Controlling the volume per atom of Si7Ge3 (Cm) with the biaxial strain in the (100) plane: a worked exercise

The task is to find the biaxial strain in the (100) plane that brings the volume per atom of Si7Ge3 (Cm) to 21.17 Å³, within 0.06 Å³. Each run is a calculation with PET-MAD-S 1.6 in UPET 0.3.1. Runs are possible only at the settings -2, -1, 0, +1 and +2 %.

At 0 %, the calculation gives 20.88 Å³. We have a value that is too low. It is known that stretching a crystal usually gives it more volume. That points the search toward +2 %. With +2 % we obtain 21.50 Å³.

The linear estimate is +0.9 %. Of the available settings, +1 % is nearest. It yields 21.19 Å³. The value matches the target within the tolerance. The search is complete after three runs.

The table below lists all runs described above. They appear in the order in which they were made.

```json
[
  {"strain (%)": 0, "volume per atom (Å³)": 20.88},
  {"strain (%)": 2, "volume per atom (Å³)": 21.50},
  {"strain (%)": 1, "volume per atom (Å³)": 21.19}
]
```